Strain along [1-100] under uniaxial stress needed for TaNbC2 (R-3m) to reach a target mean nearest-neighbour distance

Calculations with PBEsol in the unnamed plane-wave code were run to find the strain along [1-100] under uniaxial stress that brought the mean nearest-neighbour distance of TaNbC2 (R-3m) to 2.1996 Å within 0.0010 Å. Only the settings -2.25, -1.5, -0.75 and 0 % were available for runs.

A first calculation at 0 % returned 2.2174 Å.

Because stretching a crystal usually moves its atoms apart, and because the value so far was too high, the search continued with -1.5 %. This run gave 2.2036 Å.

A straight line through the last two runs reached the target at about -1.93 %. The nearest available setting was -2.25 %, which gave 2.1969 Å.

The search was closed with no setting inside the tolerance. Results for -2.25 % and -1.5 %, which were neighbours in the available set, lay on either side of 2.1996 Å. -2.25 % gave the closer value, 2.1969 Å. A straight-line fit between them reached the target at approximately -1.95 %.

A complete log of the runs, in order of execution, follows.

```
strain (%),mean nearest-neighbour distance (Å)
0,2.2174
-1.5,2.2036
-2.25,2.1969
```